Which strain along [0001] under uniaxial stress gives TaAgO3 (R-3c) a transverse strain of 0.53 %, within 0.05 %? To find out, we calculate the transverse strain with revTPSS in VASP 6.6.1 at several settings. Only the settings -1.5, -0.75, +0.75 and +1.5 % are open to calculation, and no values in between can be tried.

At −0.75 %, the starting point, the result is 0.28 %. So far the value is too low. Physics gives a clear hint here: a crystal that is stretched in one direction usually shrinks across it. Following that hint, we move to −1.5 % and obtain 0.56 %. That is close enough to the target of 0.53 %, so we stop. An exact value of 0.53 % would lie, by interpolation, at about −1.420 %.